The question here is which strain along [111] under uniaxial stress brings the band gap of MgSe (rock salt) to 2.51 eV within 0.01 eV, and we address it with HSE06 in VASP. Only the settings -3, -2, -1 and 0 % were available for the calculations, and any answer must be drawn from them.

The search opens with a run at 0 %, which gives 2.66 eV.

With the first run at a limit of the range and its value too high, the search could move in one direction only. It turned next to -2 %, and the result was 2.51 eV. The value is therefore acceptable, and the search concludes after two runs in total.